## Locating a target transverse strain for TaNb3P4 (C2) by scanning the strain along [100] under uniaxial stress

We determine the strain along [100] under uniaxial stress at which the transverse strain of TaNb3P4 (C2) reaches 0.51 % within 0.05 %, using LDA calculations in SIESTA. The accessible settings are limited to -2, -1, +1 and +2 %.

Starting from +2 %, the result is −0.45 %. Because a crystal that is stretched in one direction usually shrinks across it, a result that is too low points to −1 % as the next setting. This run gives 0.28 %.

A straight line through the last two runs reaches the target near −1.9 %. The nearest available setting, −2 %, gives 0.54 %. Agreement with the target of 0.51 % is within the tolerance, which concludes the search after three runs.